Calculations with PBEsol0 in VASP 6.6.1, one candidate at a time, are used to find which of 10 crystals of four elements has a band gap of 3.6 eV, within 0.1 eV. The atomic positions and cell shapes come from an earlier relaxation with PBEsol. The following table gives the known mean atomic mass of each candidate.

\begin{tabular}{lr}
\hline
candidate & mean atomic mass (u) \\
\hline
Li2TaNbO6 (R-3) & 38 \\
KLiNb2O6 (R3) & 33 \\
Ba2ZrTiO6 (P4/mmm) & 51 \\
BaLaBiCl8 (C2) & 70 \\
Mg2Zn2SeS3 (P3m1) & 44 \\
Sc2AlGaO6 (R3) & 28 \\
Hf2Pb4Sb2O13 (Imm2) & 78 \\
Sc2AlBiO6 (R3) & 42 \\
ZrTiPb2O6 (I4mm) & 65 \\
Zr2HfSn3N8 (C2/m) & 59 \\
\hline
\end{tabular}

Among crystals of four elements, a higher mean atomic mass mostly goes with a smaller band gap, according to earlier results. This helps us choose the next candidate.

We start with Zr2HfSn3N8. The calculation gives 1.8 eV. This is too low, so we turn to a crystal with a lower mean atomic mass: Li2TaNbO6, with 38 u. It gives 5.0 eV. Drawing a straight line through the last two points, we expect the target near a mean atomic mass of 47 u. The closest remaining candidate is Mg2Zn2SeS3, at 44 u, which yields 3.6 eV. This is the crystal we were looking for, so the search ends after three runs.